**Selection from crystals of four elements by mean nearest-neighbour distance**

Which of 12 crystals of four elements has a mean nearest-neighbour distance of 2.724 Å, within 0.010 Å? We calculate the mean nearest-neighbour distance one candidate at a time with PBE+D3(BJ) in GPAW. The table lists each candidate with its known mean atomic mass.

```
candidate   structure  mean atomic mass (u)
GaIn2As2N        P3m1                  77.2
TiPtTe2Se2       P3m1                 109.3
Re3MoSe3S5         Pm                  87.6
VW2MoSe8         P3m1                  95.5
CaBiS2F        P4/nmm                  66.4
ZrHfSe2S2          Pm                  82.0
TiSnSe2S2        P3m1                  64.8
V2Sn3Se8S2       P3m1                  76.9
TaSn4SeS9        P3m1                  68.2
MgCdNF           P3m1                  42.4
Ti2ReWS8        P-6m2                  60.2
NbAsTe2Se2      P-6m2                  96.8
```

For crystals of four elements, a larger mean nearest-neighbour distance has mostly been found together with a higher mean atomic mass, and the selection relies on this. The search begins with TiSnSe2S2. Its calculated mean nearest-neighbour distance is 2.546 Å. To raise the result, the search moves to a higher mean atomic mass with ZrHfSe2S2 (82.0 u), which gives 2.582 Å. Since the value lies below the target, we choose NbAsTe2Se2, a crystal with a higher mean atomic mass (96.8 u). It returns 2.725 Å. After three runs, this crystal is identified as the one sought.